### SiO2 (rutile): the biaxial strain in the (001) plane that gives the wanted strain normal to the plane

Calculations with PBE in CP2K are used to find the biaxial strain in the (001) plane at which SiO2 (rutile) has a strain normal to the plane of -1.0 %, to within 0.1 %. No settings other than -2, -1, +1 and +2 % were considered in the runs.

The first calculation, at -2 %, results in 1.1 %. The result is too high, and a crystal that is stretched in a plane usually gets thinner across it. The next setting is therefore +1 %, for which -0.5 % is obtained. Linear estimation from the last two results gives about +1.9 %. At +2 %, the nearest setting available, -1.0 % is obtained. This is within the tolerance, and the search is ended.